The question was at which pressure the volume per atom of Nb2C (CdI2 type) reaches 13.396 Å³, within 0.040 Å³. It was answered by calculations with PET-OMAD-S in UPET 0.3.1. The answer has to be looked for among 0, 3, 6 and 12 GPa, since runs are possible at these settings only.

A first run was made at 0 GPa and gave 13.829 Å³. It is known that pressure lowers the volume per atom. With the current value too high, the search was therefore moved to 3 GPa, where 13.616 Å³ was found. From a straight line through the last two runs, the target is expected at about 6.1 GPa. The closest available setting is 6 GPa, and it gave 13.417 Å³. This agrees with the target of 13.396 Å³ within the tolerance. In total, three runs were made.